The question in this part is which of 17 crystals that contain aluminium has a Debye temperature of 486.85 K, within 30.00 K, where the Debye temperature is calculated for one candidate at a time with PET-OMAD-S in UPET. The following table summarises the volume per atom of each candidate as known from earlier calculations.

| candidate | structure | volume per atom (Å³) |
|---|---|---|
| Al2In2SbAs3 | Amm2 | 26.9 |
| AlCuAg | half-Heusler | 16.5 |
| AlInBi2 | R-3m | 27.7 |
| Al2InSbAs2 | P3m1 | 26.4 |
| TiAlN2 | P4/mmm | 9.0 |
| SrAl2 | cubic Laves | 22.9 |
| Al2CuAgS4 | I-42m | 19.3 |
| ScAlPd2 | Heusler | 15.7 |
| Al3Co2Ir | P-3m1 | 12.1 |
| NbAlCu2 | Heusler | 13.8 |
| Al2B3P4N | Cm | 15.3 |
| AlGaInP3 | P3m1 | 21.9 |
| GaAlN2 | P-4m2 | 10.9 |
| AlCuRh2 | P4/mmm | 12.7 |
| Al4CuIr | P4/mmm | 16.5 |
| AlGa3In8P12 | P1 | 23.6 |
| Al2GaN3 | P-3m1 | 8.7 |

Earlier results for crystals that contain aluminium show that those with a larger volume per atom mostly have a lower Debye temperature, and this trend was used to guide the choice of candidates. Starting with AlGa3In8P12, the Debye temperature comes out as 315.47 K. Since the result is too low, I chose a crystal with a smaller volume per atom next, namely Al2CuAgS4 (19.3 Å³), and it gives 326.11 K. Because the last result is too low, Al2B3P4N was taken next, as its volume per atom of 15.3 Å³ is smaller, and the calculation gives 438.57 K. The last two results give a straight line that reaches the target at a volume per atom of roughly 13.6 Å³, and NbAlCu2, whose volume per atom of 13.8 Å³ is nearest among those left, gives 276.40 K. Against the rule of thumb, NbAlCu2 moved the result further from the target, which shows that the volume per atom alone does not decide the outcome, and the search goes on. Since the result is too low, I chose a crystal with a smaller volume per atom next, namely TiAlN2 (9.0 Å³), and it gives 971.01 K. Drawing a straight line through the last two results, the target would be reached at a volume per atom of about 12.3 Å³, so the nearest remaining candidate, Al3Co2Ir (12.1 Å³), was calculated next and gives 485.05 K. This value is sufficiently close to the target, so this crystal is the one the search was aiming for.